Setting the lattice parameter a of AlCu5 (P2/m) by varying the share of Cu replaced by Ag

This part of the report searches for the share of Cu replaced by Ag that gives AlCu5 (P2/m) a lattice parameter a of 4.6912 Å, within 0.0600 Å, based on calculations with PBE in Quantum ESPRESSO. Only the settings 0, 20, 60, 80 and 100 % were available for the runs.

A first run was made at 100 % and gave 5.0203 Å. Run one used an end setting and came out too high. That leaves settings on one side only. Next is 60 %, which gives 4.5530 Å. Drawing a straight line through the last two results, the target would be reached at about 72 %. The closest setting available is 80 %, and it gives 4.8331 Å. Neither 60 % nor 80 % meets the tolerance, although the target of 4.6912 Å lies between their results and the two settings are neighbours. The closest result is 4.5530 Å, from 60 %. Drawing a straight line between both results gives about 70 % for the target.